The question is at which biaxial strain in the (0001) plane the volume per atom of YCo5 (P6/mmm) comes to 13.853 Å³ to within 0.010 Å³. It is answered by calculations with SevenNet-l3i5 in SevenNet 0.13.0. The available settings are limited to -1.5, -1, -0.5 and 0 %, and each run uses one of these.

The first run is made at -1.5 % and gives 13.602 Å³. At this stage the result is too low, and stretching a crystal usually gives it more volume. Setting -1 % is therefore run next. It gives 13.685 Å³.

The last two runs, joined by a straight line, place the target at about +0.01 %. At 0 %, the nearest setting available, the result is 13.851 Å³. This meets the target of 13.853 Å³ within the tolerance, and the search stops here.